A crystal with a chosen ionisation energy, picked from films with (100) faces

This entry searches 12 films with (100) faces for one with an ionisation energy of 6.3 eV, within 0.1 eV. Candidates are calculated one by one with PBE in SIESTA 5.4.2. From earlier calculations, the candidates have the following values of band gap.

\begin{tabular}{lrrr}
\hline
candidate & crystal structure & film & band gap (eV) \\
\hline
Pb4TeS3(100) & C2/m & 7.1 Å & 0.46 \\
Si2Ge3Sn(100) & I-4m2 & 4.0 Å, H-capped & 1.44 \\
HfSnO4(100) & Cmmm & 13.7 Å & 1.32 \\
Al2SbAs(100) & P-4m2 & 10.6 Å & 0.49 \\
CsAuBr3(100) & I4/mmm & 7.9 Å & 1.27 \\
ZrGeO4(100) & Cmmm & 6.6 Å & 1.52 \\
In5As4P(100) & I-4m2 & 8.7 Å & 0.95 \\
GaInO3(100) & C2/m & 19.4 Å & 1.43 \\
InAlN2(100) & Pna2\_1 & 8.6 Å & 1.00 \\
Ga2InBi3(100) & I-4m2 & 4.6 Å & 0.61 \\
HfGeO4(100) & Cmmm & 6.5 Å & 1.45 \\
In3Sb2As(100) & I-4m2 & 4.6 Å & 0.96 \\
\hline
\end{tabular}

The choice follows a trend seen in earlier results for films with (100) faces. There, a larger band gap mostly means a higher ionisation energy.

Run 1 is ZrGeO4(100). Its ionisation energy comes out as 7.7 eV. Too high, so the search moves to a smaller band gap. InAlN2(100) has 1.00 eV and gives 5.3 eV. A linear estimate from the last two results gives a band gap of about 1.22 eV. The nearest candidate left is CsAuBr3(100) (1.27 eV). Result: 6.3 eV. This is the one that was looked for, with the target of 6.3 eV met.